# Controlling the minimum direct gap of GaInAsP (Pmm2) through the pressure

Calculations with GLLB-SC in GPAW were used to establish the pressure at which GaInAsP (Pmm2) attained a minimum direct gap of 0.95 eV, with a tolerance of 0.01 eV. All crystal structures had been relaxed with HSE06 before these calculations. The grid of settings comprised 0, 0.5, 1 and 2 GPa only.

Starting at 0 GPa, we obtained 0.85 eV. Since the result from the extreme setting used first was too low, all remaining candidates lay on one side of it. The run with 0.5 GPa followed and yielded 0.89 eV. The straight line through the previous two runs crossed the target at about 1.25 GPa. At 1 GPa, the setting nearest to this, the value was 0.95 eV. The value was within the tolerance, and the search was complete after three runs.